This section determines the pressure at which AlB7N8 (Cm) attains a lattice parameter c of 8.9145 Å, with a tolerance of 0.0050 Å. All runs use PET-OMat-S+D3(BJ) in UPET. Runs are possible at 0, 1, 2 and 4 GPa and at no other setting.

At 2 GPa, the calculation yields 8.9803 Å. The result lies above the target. A single run cannot reveal the trend, so the next run is at 0 GPa. The value there is 8.8732 Å. By a linear estimate, the target lies at about 0.8 GPa. The closest setting we can use is 1 GPa, which gives 8.9178 Å. This value is close enough to the target of 8.9145 Å. No further run is needed.

All of these runs are collected in the following table. They appear in the order in which they were carried out.

```
pressure (GPa)	c (Å)
2	8.9803
0	8.8732
1	8.9178
```